Screening crystals of space group Cm to match a target mean nearest-neighbour distance

Which of 10 crystals of space group Cm had a mean nearest-neighbour distance of 2.4982 Å, within 0.0300 Å? To find out, we calculated the mean nearest-neighbour distance of one candidate at a time, using PET-OMAD-S in UPET 0.3.1.

The mean atomic mass of each candidate was known beforehand and is listed below.

```
candidate    mean atomic mass (u)
MgCd2Te2Se                  97.22
Bi2Sb2Te5Se                137.85
InAlN2                      42.45
ScAlGaIn3N6                 47.51
AlGaIn2O6                   42.23
Zn3Be3Se2S4                 42.45
LaY5O9                      48.50
AlIn3As2P2                  72.90
Si3Ge5                      55.93
GaIn2BN4                    45.78
```

Our choice was guided by earlier results for crystals of space group Cm. In those, a higher mean atomic mass had mostly come with a larger mean nearest-neighbour distance. Our first calculation was for ScAlGaIn3N6, which gave 2.0001 Å. This was too low, so next we chose a crystal with a higher mean atomic mass: MgCd2Te2Se, whose mean atomic mass is 97.22 u. It gave 2.6680 Å. This was too high, so next we chose a crystal with a lower mean atomic mass: AlIn3As2P2, whose mean atomic mass is 72.90 u. It gave 2.4863 Å. This was the crystal we had been looking for, so the search stopped here.